Targeting a specified lattice parameter a in BaZrAl4Ge4 (P2/m) through control of share of Ge replaced by Si

The question addressed is which share of Ge replaced by Si brings the lattice parameter a of BaZrAl4Ge4 (P2/m) to 7.074 Å, within 0.006 Å. Answers are obtained from MACE-MPA-0 calculations carried out in MACE. Within this study, a crystal can be evaluated at 0, 25, 50, 75 and 100 % only.

A first calculation is made at 50 % and returns 7.015 Å. This is below the target, and a single run does not show in which direction to move. A second run is therefore made at 100 %, giving 6.949 Å. A linear estimate from the last two runs places the target near 5 %. The closest setting available is 0 %, which yields 7.072 Å. This value satisfies the tolerance, and the search therefore ends.